Goal: find the biaxial strain in the (0001) plane at which the mean nearest-neighbour distance of W6Mo (R-3) equals 2.677 Å to within 0.005 Å. Method: MACE-MPA-0 calculations in MACE 0.3.16. The available settings are 0, +1.5, +3 and +4.5 %. Values between them cannot be run.

At 0 %, the first run gives 2.745 Å. The result of the first run, made at the edge of the range of settings, was above the target. This leaves settings on one side only. Of these, +1.5 % is run next, with the result 2.709 Å. A linear estimate from the last two runs puts the target near +2.8 %. We use the closest available setting, +3 %. It gives 2.678 Å. No further runs are needed, because this value is within the tolerance. In total, the search took three runs.